Search over share of Ga replaced by Al for a given density of Ga3InSb2As2 (Pm)

Using VASP with PBEsol, a series of runs is made to locate the share of Ga replaced by Al at which the density of Ga3InSb2As2 (Pm) matches 4.65 g/cm³ to within 0.07 g/cm³. It should be borne in mind that the workflow permits runs at 0, 33.3, 66.7 and 100 % alone.

At 66.7 %, the starting point, the result is 4.84 g/cm³.

The value is too high. With only one point there is no indication of direction, so a second run follows at 100 %, giving 4.50 g/cm³.

The target of 4.65 g/cm³ falls between the results for 66.7 % and 100 %, two neighbouring settings, and outside the tolerance of both. The search therefore closes with no setting found. The nearest result is 4.50 g/cm³, from 100 %, and a straight-line estimate places the target at about 85 %.